C (diamond): finding the thickness of a hydrogen-capped film with (111) faces that gives the wanted band gap

Goal for C (diamond): find the thickness of a hydrogen-capped film with (111) faces that gives a band gap of 7.28 eV, to within 0.03 eV. Runs are done in DFTB+ 25.1 at the SCC-DFTB+LJ level. We can set up runs at 6.2, 8.2, 10.3 and 12.3 Å and at no other setting.

Beginning with 8.2 Å, the value comes out at 7.44 eV. With the value above target, the next run goes to 10.3 Å to see the trend. It gives 7.28 eV. Target reached, and the search ends after two runs.